# Reaching a set volume per atom in AlIn3O6 (R3) by changing the biaxial strain in the (10-10) plane

For AlIn3O6 (R3), which biaxial strain in the (10-10) plane brings the volume per atom to 12.078 Å³, within 0.030 Å³? We calculate it with MACE-MPA-0, using MACE 0.3.16. The available runs are at -2.4, -1.2, 0, +1.2 and +2.4 % only.

The first calculation is at 0 %, and it gives 11.900 Å³.

The value so far is too low. Since stretching a crystal usually gives it more volume, the next setting to try is +1.2 %, and it gives 12.072 Å³.

That lands within the tolerance around the target 12.078 Å³, and we stop.